KBe2BO3F2 (R-3c): setting the minimum direct gap by changing the strain along [0001] under uniaxial stress

At which strain along [0001] under uniaxial stress does the minimum direct gap of KBe2BO3F2 (R-3c) reach 6.172 eV, within 0.009 eV? Calculations with PBEsol in Quantum ESPRESSO answer this. Only the values -1.2, 0, +1.2 and +2.4 % can be sampled in the calculations.

At +2.4 %, the first run gives 6.043 eV. Run one used the outermost setting, and the value came out too low. The remaining settings are all on one side. The search moved to +1.2 %. This run gave 6.106 eV. A straight line through the last two runs reaches the target at about −0.1 %. The nearest available setting is 0 %, which gives 6.168 eV. With 6.168 eV at 0 %, the target of 6.172 eV is met. In total, three runs were made.